We sought to identify which of 11 crystals of space group P4/nmm that contain nitrogen has a density of 10.693 g/cm³, to within 0.200 g/cm³, by calculating the density of one candidate at a time with PBEsol in the unnamed plane-wave code.

Below, the candidates are listed together with their previously known mean atomic mass.

\begin{tabular}{lr}
\hline
candidate & mean atomic mass (u) \\
\hline
ZrHfN2 & 74.43 \\
CaPdBN & 42.83 \\
TiNbN2 & 42.20 \\
ScTiN2 & 30.21 \\
ZrTaN & 95.39 \\
HfNbN & 95.13 \\
LaNiBN & 55.60 \\
TaCrN & 82.32 \\
BaZrN2 & 64.14 \\
TaAlN & 73.98 \\
RuMoN & 70.34 \\
\hline
\end{tabular}

For crystals of space group P4/nmm that contain nitrogen, previous calculations indicate that those with a higher mean atomic mass mostly also have a higher density, and the next candidate was chosen on this basis.

The initial candidate was TaAlN, whose density came out at 9.455 g/cm³. With the result below the target, the search moved to TaCrN, whose mean atomic mass is higher at 82.32 u, and obtained 12.580 g/cm³. Joining the last two results by a straight line gives a mean atomic mass of approximately 77.28 u for the target. The candidate nearest to this, ZrHfN2 (74.43 u), returned 10.653 g/cm³. As the value lies within the tolerance, this is the crystal sought, found after three runs.